Which of 13 crystals that contain caesium has a volume per atom of 45.6 Å³, to within 0.9 Å³? To answer this, candidates are calculated one after another with revPBE+D3(BJ), using CP2K.

The search can draw on the mean atomic mass, which is known for each candidate and listed below.

```
candidate	mean atomic mass (u)
Cs2LiBiBr6 (P4/mmm)	96.12
Cs2LiInBr6 (P4/mmm)	86.70
Cs2LuAgI6 (Fm-3m)	131.01
CsLiCl2 (P4/nmm)	52.69
CsAuBr3 (I4/mmm)	113.92
CsRbB2C14 (Imm2)	22.68
Cs2InAgCl6 (Fm-3m)	70.12
CsPbI2Br (Pmmm)	134.76
Cs2Li2Br3Cl (P4mm)	69.36
CsPbBr3 (cubic perovskite)	115.96
Cs2LiAsBr6 (P4/mmm)	82.71
CsNaI2O8 (R-3m)	44.81
CsLiBrCl (P4/nmm)	63.80
```

Among crystals that contain caesium, earlier results indicate that a higher mean atomic mass mostly goes with a larger volume per atom. The selection of candidates is guided accordingly. The first candidate is CsNaI2O8, whose volume per atom comes out as 19.4 Å³. As the value is too low, the search moved to a higher mean atomic mass, taking CsPbI2Br (134.76 u). The outcome was 45.5 Å³. This identifies the crystal sought, and no further candidates need to be examined.